The biaxial strain in the (001) plane is varied until the strain normal to the plane of TiO2 (I4_1/amd), calculated with CHGNet 0.3.0 in the chgnet package, lies within 0.2 % of 2.5 %. The choice is limited to -1.5, -0.75, +0.75 and +1.5 %, since runs are possible only there.

The first run, at +1.5 %, gives −2.1 %. −0.75 % comes next and gives 1.2 %. It was chosen because the value so far is too low and a crystal that is stretched in a plane usually gets thinner across it. A linear estimate from the last two runs puts the target near −1.64 %. The closest available setting is −1.5 %, which gives 2.6 %. This meets the target of 2.5 % within the tolerance after three runs.